# Selecting among crystals of space group P4/mmm that contain oxygen by density

Goal: a density of 9.068 g/cm³, within 0.100 g/cm³, among 13 crystals of space group P4/mmm that contain oxygen. Candidates are calculated singly with SevenNet-0 in SevenNet 0.13.0.

For all candidates, the mean atomic mass is known in advance:

| candidate | mean atomic mass (u) |
|---|---|
| ZnCdO2 | 52 |
| LuYAl2O6 | 41 |
| LuTiAl2O6 | 37 |
| Sr2ZrNbO6 | 46 |
| CsLiTa2O6 | 60 |
| CsLaSi2O6 | 42 |
| Rb2Sn2O5 | 54 |
| Ca2TaFeO6 | 41 |
| HfTiO4 | 48 |
| BaHf2PbO6 | 80 |
| BaGe2PbO6 | 59 |
| RbLiTa2O6 | 55 |
| CrMoO6 | 30 |

Earlier results hold a useful trend for crystals of space group P4/mmm that contain oxygen. Their densities mostly rise with their mean atomic masses, so a higher mean atomic mass points to a higher density, and this guides the choice.

We start with RbLiTa2O6 and obtain 7.048 g/cm³. The result is too low. With a higher mean atomic mass of 80 u, BaHf2PbO6 is next and gives 9.070 g/cm³. That meets the tolerance. The search ends here after two runs.